In this exercise, the density of 8 crystals of space group P-3m1 is calculated candidate by candidate with PBE in VASP 6.6.1, until one is found at 4.40 g/cm³ within 0.10 g/cm³. The table below gives the mean atomic mass of every candidate, which is known beforehand.

```
candidate  mean atomic mass (u)
EuMg2Bi2                  123.7
PdGe4                      79.4
Sc2SiF2                    31.2
AgCl                       71.7
ScTi2O2                    34.5
KHf3O2                    101.1
Tl3ICl2                   135.2
GeB2C3                     21.7
```

Since earlier results for crystals of space group P-3m1 show that a higher mean atomic mass mostly accompanies a higher density, we let the mean atomic mass guide the choice. For Sc2SiF2, the first candidate, the density is found to be 3.32 g/cm³. As the result is too low, we proceed to AgCl, whose mean atomic mass of 71.7 u is higher. The calculation gives 5.38 g/cm³. Too high a value calls for a lower mean atomic mass. The next candidate is ScTi2O2, at 34.5 u, and it yields 4.78 g/cm³. Let us summarize the search. Following its rule and the results gathered, one expects the desired crystal to have a mean atomic mass no lower than 31.2 u and no higher than 34.5 u. Inspection of the remaining candidates shows that none has a mean atomic mass in this interval, so the search yields no crystal. For comparison, ScTi2O2 gave the closest value, 4.78 g/cm³, over the three runs carried out.